## Selection from crystals that contain scandium by density of states near the Fermi level

A crystal with a density of states near the Fermi level of 0.26 states/eV per atom, within 0.04 states/eV per atom, was sought among 11 crystals that contain scandium. The density of states near the Fermi level was calculated for one candidate after another with PBE in GPAW 26.7.0.

Earlier calculations have already provided the mean nearest-neighbour distance of every candidate. These values are listed here:

| candidate | structure | mean nearest-neighbour distance (Å) |
|---|---|---|
| ScN | NiAs type | 2.26 |
| ScNi5 | P6/mmm | 2.45 |
| ScRuGe | P-62m | 2.61 |
| ScCu3 | I4/mmm | 2.71 |
| ScInNi2 | Heusler | 2.72 |
| ScTaC2 | R-3m | 2.25 |
| ScBe5 | P6/mmm | 2.27 |
| ScHf2V | Pmm2 | 2.99 |
| ScTaN2 | P6_3/mmc | 2.21 |
| ScSn3N4 | Pm-3m | 2.40 |
| ScPd5 | F-43m | 2.76 |

For crystals that contain scandium, a larger mean nearest-neighbour distance has been found in earlier results to go mostly with a higher density of states near the Fermi level. The choice was guided by this.

1. A value of 0.08 states/eV per atom was obtained for ScN, the first candidate.
2. Too low, so the search moved to a larger mean nearest-neighbour distance, choosing ScSn3N4 at 2.40 Å. It gave 0.38 states/eV per atom.
3. From a straight line through the last two results, a mean nearest-neighbour distance of about 2.34 Å would be needed. ScBe5, with 2.27 Å, is the closest of those left and gave 0.26 states/eV per atom.

With this value the target of 0.26 states/eV per atom is reached within the tolerance, and this crystal was taken as the answer after three runs.